For HfMoAs4 (Cm), the thickness of a film with (010) faces required to bring the mean nearest-neighbour distance to 2.5362 Å, within 0.0009 Å, was established by a series of PBEsol calculations with GPAW. Only the settings 5, 6.7, 8.4 and 10.1 Å could be sampled in the calculations.

A value of 2.5550 Å resulted from the initial run at 10.1 Å. The first run sat at the edge of the available settings and exceeded the target. The search therefore moved inward to 6.7 Å, where the result was 2.5390 Å. The last step went in the right direction but not far enough, so 5 Å was tried next. It gave 2.5362 Å. Agreement within the tolerance was thereby reached after three runs, and the search was ended.